# Finding the strain along [100] under uniaxial stress that gives Cd2SeS (P-4m2) the wanted uniaxial stress

Goal: find the strain along [100] under uniaxial stress at which Cd2SeS (P-4m2) has a uniaxial stress of 0.5 GPa, give or take 0.1 GPa. Method: PBE in GPAW. The settings we could run are -2, -1, +1 and +2 %. Nothing in between was computed.

Run 1 at +2 % comes out at 0.9 GPa. The value so far is too high. Since more stretching needs more tensile stress, the next run goes to +1 %, which gives 0.5 GPa. Close enough to the target of 0.5 GPa. Done after two runs.